This memo reports a search for the strain along [010] under uniaxial stress at which Re2Mo2Se3S5 (Pm) has a density of 7.47 g/cm³, to within 0.01 g/cm³. All runs use PBE+D3(BJ) in VASP 6.6.1. Runs are available only at -0.8, 0, +0.8 and +1.6 %.

The first run, at 0 %, gives 7.44 g/cm³. At this stage the value is too low. Given that stretching a crystal usually lowers its density, −0.8 % is the setting to try. It returns 7.47 g/cm³. This lies within tolerance of the target of 7.47 g/cm³, and the search ends after two runs.